### Solution: tuning the maximum gap near the Fermi level of BaZrO3 (cubic perovskite) through the share of O replaced by N

Here I determine the share of O replaced by N at which BaZrO3 (cubic perovskite) reaches a maximum gap near the Fermi level of 2.39 eV, within 0.03 eV, by calculation with vdW-DF2 in SIESTA 5.4.2. I took the crystal structures from earlier relaxations with PBEsol. Only the following settings can be computed: 0, 4.17, 8.33 and 16.67 %.

Starting at 4.17 %, I get 2.46 eV. The value is above the target. To learn which direction lowers it, I run a second point at 16.67 % and get 1.72 eV. I choose 8.33 %, which lies between 4.17 % and 16.67 %, because the target lies between their results. This gives 2.38 eV. With this I have met the target of 2.39 eV after three runs. For exactly 2.39 eV, interpolation between my runs gives about 7.81 %.